### Setting the lattice parameter c of ZrTaWN3 (P3m1) through control of pressure

The question addressed here is at which pressure the lattice parameter c of ZrTaWN3 (P3m1) equals 7.6749 Å to within 0.0060 Å. Calculations with r2SCAN in VASP 6.6.1 are used to answer it. The available runs are restricted to the settings 0, 5, 10 and 20 GPa.

The first run, at 5 GPa, gives 7.6386 Å. The last value was too low. Because pressure usually shortens the lattice parameters, the search continued at 0 GPa, where the value is 7.6740 Å. This lies within the tolerance, and the search is complete after two runs.